## Search for a minimum direct gap target among crystals that contain titanium

The task is to find, among 10 crystals that contain titanium, one with a minimum direct gap within 0.060 eV of 5.853 eV. Each candidate requires a separate GLLB-SC calculation in GPAW. Structures: relaxed with LDA prior to these calculations. For every candidate the mean atomic mass is available in advance:

| candidate | mean atomic mass (u) |
|---|---|
| Zr2HfTiO8 (Pmm2) | 44.7 |
| TiPtGe (half-Heusler) | 105.2 |
| ZrTiO4 (Cmmm) | 33.8 |
| SrTiO3 (P4mm) | 36.7 |
| TiO2 (Fd-3m) | 26.6 |
| TiO2 (C2/m) | 26.6 |
| BaSrHfTiO6 (Pmm2) | 54.7 |
| SrTiO3 (cubic perovskite) | 36.7 |
| HfTi3O8 (C222) | 37.5 |
| TiSi2O6 (C222) | 22.2 |

Rule from earlier results, limited to crystals that contain titanium: a higher mean atomic mass mostly goes with a smaller minimum direct gap. This rule guides the choice.

Calculation begins with BaSrHfTiO6, which gives 5.005 eV. Too low. Next: HfTi3O8, with a lower mean atomic mass (37.5 u). Result: 4.559 eV. The result for HfTi3O8 moved away from the target, contrary to the rule of thumb, so the mean atomic mass does not determine the outcome alone. The search continues. Since the value lies below the target, TiO2 (Fd-3m) is chosen for its lower mean atomic mass of 26.6 u. It yields 5.864 eV. With this result the crystal matches the target of 5.853 eV within the tolerance, and the search stops.